Among 13 crystals that contain iridium, we looked for a density of 10.53 g/cm³, within 0.40 g/cm³. The density was computed with PBE in VASP for one candidate at a time. The known mean atomic mass of every candidate is listed below.

```
candidate    structure  mean atomic mass (u)
Ni2CuIr         I4/mmm                 93.29
NiIr2RuSi8          Cm                 64.07
Al8Cu3Ir          C222                 49.89
PtIrSi2         Pmc2_1                110.87
IrRuSiGe          P4mm                 98.50
RhIr3O8           P2/m                 67.30
Al6Co2CuIr3      P-3m1                 76.66
Ir3RuO8            R-3                 67.14
NbIrGe            Pnma                119.25
Al8Cu2PtIr        C222                 60.85
Rh2Ir        CdI2 type                132.68
Ag3Ir             Pmm2                128.96
IrMo              R-3m                144.09
```

Among crystals that contain iridium, a higher mean atomic mass mostly goes with a higher density, according to earlier results. This trend guided the search.

The first calculation, for NbIrGe, gives 12.49 g/cm³. To lower the result, we chose Ni2CuIr, whose mean atomic mass is lower (93.29 u). This gives 12.76 g/cm³. Ni2CuIr does not follow the rule of thumb, since its result lies further from the target. The mean atomic mass is not the only factor. To lower the result, we chose RhIr3O8, whose mean atomic mass is lower (67.30 u). This gives 10.26 g/cm³. Its value matches 10.53 g/cm³ within the tolerance, so this crystal is the one we looked for.